Target: a band gap of 2.82 eV for AlBN2 (R3m), within 0.03 eV. The setting varied is biaxial strain in the (0001) plane, and each run uses PBEsol in VASP. Calculations are restricted to -1.5, 0, +1.5 and +3 %, with no values in between.

Starting at 0 % gives 2.77 eV.

This is too low, and one run does not show which way to move, so a second run is made at +1.5 %. It gives 2.90 eV.

No setting meets the target. 0 % and +1.5 % are neighbours, and 2.82 eV lies between their results, but neither is within the tolerance. The closest is 0 %, at 2.77 eV. A straight line between the two reaches 2.82 eV at about +0.6 %.